## Determination of the biaxial strain in the (110) plane at which Pt (fcc) attains a prescribed density

It is asked at which biaxial strain in the (110) plane the density of Pt (fcc) reaches 21.335 g/cm³, within 0.010 g/cm³. The question is answered by calculations with EAM in LAMMPS 22 Jul 2025. The settings open to calculation are restricted to -0.5, 0, +0.5 and +1 %.

The search is begun at +0.5 %, where 21.427 g/cm³ is obtained.

The value obtained so far is too high. Since stretching a crystal usually lowers its density, the next run is made at +1 %, which gives 21.339 g/cm³.

This value lies within the tolerance of the target, so the search is concluded after two runs.